Which of 8 crystals of space group Pbcn that contain oxygen has a mean nearest-neighbour distance of 2.132 Å, within 0.010 Å? To find out, I calculated the mean nearest-neighbour distance of the candidates one at a time with LDA in CP2K 2026.2. The known values of mean atomic mass for the candidates are these:

| candidate | mean atomic mass (u) |
|---|---|
| Al2O3 | 20.39 |
| La2O3 | 65.16 |
| Ga2O3 | 37.49 |
| Y2O3 | 45.16 |
| Sc2O3 | 27.58 |
| In2O3 | 55.53 |
| SnO2 | 50.24 |
| TiO2 | 26.62 |

The search was guided by a trend seen in earlier results for crystals of space group Pbcn that contain oxygen, namely that a higher mean atomic mass mostly comes with a larger mean nearest-neighbour distance. The first calculation, for Ga2O3, gave 1.934 Å. The result being too low, the next candidate was In2O3, which has a higher mean atomic mass (55.53 u). It gave 2.134 Å. This is the crystal I was looking for, so the search ends here.